Using PBEsol in Quantum ESPRESSO, we calculate the band gap of 11 crystals with the rock-salt structure in sequence until one reaches 6.0 eV within 0.2 eV. These calculations start from structures relaxed with PBE. Each candidate's mean atomic mass, known in advance, is given in the table.

| candidate | mean atomic mass (u) |
|---|---|
| TaSi | 105 |
| PbSe | 143 |
| TaB | 96 |
| SiSn | 73 |
| SnSe | 99 |
| KF | 29 |
| NaF | 21 |
| LiF | 13 |
| TlCl | 120 |
| CdO | 64 |
| NaCl | 29 |

The choice of the next candidate follows a trend seen in earlier results for crystals with the rock-salt structure: a higher mean atomic mass mostly accompanies a smaller band gap.

First, TaB is calculated, yielding 0.0 eV. Too low: the next candidate needs a lower mean atomic mass. LiF, at 13 u, yields 8.7 eV. This is too high, so a crystal with a higher mean atomic mass follows: KF, with 29 u. It gives 5.9 eV. The target is reached by KF at 5.9 eV, after three runs.